Which of 9 crystals of the WC type has a maximum zone-centre phonon frequency without LO shift of 356.11 cm⁻¹, within 10.00 cm⁻¹? The maximum zone-centre phonon frequency without LO shift is calculated for one candidate at a time, with AM05 in SIESTA 5.4.2. We start from known values of the volume per atom. Earlier calculations give them for all candidates, as listed below.

```
candidate  volume per atom (Å³)
WSi                       14.59
WGe                       15.61
WC                        10.30
TaN                       10.62
WN                        10.10
VN                         8.39
SrLa                      41.96
TiAl                      16.27
NbN                       10.68
```

We choose candidates using a trend in earlier results for crystals of the WC type. In these, the maximum zone-centre phonon frequency without LO shift is mostly lower when the volume per atom is larger. WC is the first candidate. It gives 630.69 cm⁻¹. This is too high, so the next candidate has a larger volume per atom: TiAl, with 16.27 Å³. It gives 351.28 cm⁻¹. This crystal is the one we looked for. The search ends here.